There are 13 candidates, all crystals that contain arsenic. The goal is a band gap of 1.371 eV, with a tolerance of 0.060 eV. Calculations use revPBE+D3(BJ) in SIESTA 5.4.2, one crystal at a time. Earlier calculations give the mean nearest-neighbour distance of each candidate:

```
candidate,mean nearest-neighbour distance (Å)
AlAs (zinc blende),2.4529
In3AsP2 (P3m1),2.5676
Al3AsP2 (P3m1),2.3634
In2AsP (P-4m2),2.5847
In3SbAsP (Imm2),2.6477
Mg4As2Te (P-6m2),2.5829
InAs (zinc blende),2.6493
Ga3SbAsP (Imm2),2.4668
In4AsP3 (P-43m),2.5686
AlInSbAs (Pm),2.5770
Ga3AsP2 (P3m1),2.3774
Mg4As2Se (P-6m2),2.5373
GaInAs2 (R3m),2.5198
```

Among crystals that contain arsenic, a larger mean nearest-neighbour distance mostly goes with a smaller band gap. Earlier results show this. The choice of candidate follows it. Candidate one is In3SbAsP. Result: 0.000 eV. That is too low. The next candidate has a smaller mean nearest-neighbour distance: Ga3AsP2, at 2.3774 Å. It gives 1.377 eV. This is the crystal that was looked for. The search took two runs.